Which strain along [001] under uniaxial stress gives the wanted minimum direct gap for YTlBr4 (Cmmm)

For YTlBr4 (Cmmm), I need the strain along [001] under uniaxial stress that brings the minimum direct gap to 2.80 eV, within 0.01 eV. The runs use WC in FLEUR. The geometries come from an earlier PBEsol relaxation. I can only run the calculation at 0, +0.75, +1.5 and +2.25 %.

First run, at 0 %: 2.77 eV.

Since the first run sat at an extreme setting and gave too low a value, only one direction is left to search. The next run used +0.75 %. It gave 2.80 eV.

This is close enough to 2.80 eV. The search ends after two runs.